Calculations with PBEsol in the unnamed plane-wave code were used to find the biaxial strain in the (110) plane at which TiC (rock salt) has an electron mean free path at 300 K of 23.18 nm, within 0.10 nm. No setting other than -0.8, 0, +0.8 and +1.6 % is accessible to the calculations.

A first calculation at +1.6 % yielded 20.34 nm. The search began at an extreme setting. That run gave a value below the target. All remaining candidates therefore lie on one side. The next run, at 0 %, gives 22.18 nm. A linear estimate from the last two runs places the target near -0.87 %. We used the nearest available setting, -0.8 %, and obtained 23.24 nm. This lies within the tolerance of the target value. No further runs are needed.

The table below lists all runs described above in the order in which they were performed.

<table>
<tr><th>strain (%)</th><th>electron mean free path at 300 K (nm)</th></tr>
<tr><td>1.6</td><td>20.34</td></tr>
<tr><td>0</td><td>22.18</td></tr>
<tr><td>-0.8</td><td>23.24</td></tr>
</table>